### Matching a specified Young's modulus among crystals that contain sulfur

This search determines which of 10 crystals that contain sulfur reaches a Young's modulus of 40 GPa within 10 GPa. The Young's modulus is obtained with PBEsol in VASP, for one candidate per run.

Table: volume per atom of each candidate, taken from earlier calculations.

```
candidate,structure,volume per atom (Å³)
Zn6Te3Se2S,P31m,24.568
ZnCdHg2S4,Amm2,23.635
BaAlS2F,P4/mmm,18.720
SO3,R-3c,7.768
Mg2ZnCdTeSO2,Pm,18.520
ZnBeS2,P-4m2,16.599
Na3AsS4,P-43m,39.764
NaYSO,Pmm2,22.379
Mg2Hg2Se3S,Fmm2,26.557
RuSO,Pmn2_1,11.936
```

For crystals that contain sulfur, earlier results indicate that volume per atom and Young's modulus mostly move in opposite directions: a larger volume per atom goes with a lower Young's modulus. This relation is used to select candidates. Starting with BaAlS2F, the calculation yields a Young's modulus of 138 GPa. To lower the result, Zn6Te3Se2S is chosen, whose volume per atom is larger (24.568 Å³). Its value is 67 GPa. The two most recent results, on a straight line, reach the target at a volume per atom of approximately 26.792 Å³. Calculated next: Mg2Hg2Se3S (26.557 Å³), with 41 GPa. This crystal is the one sought, and the search ends.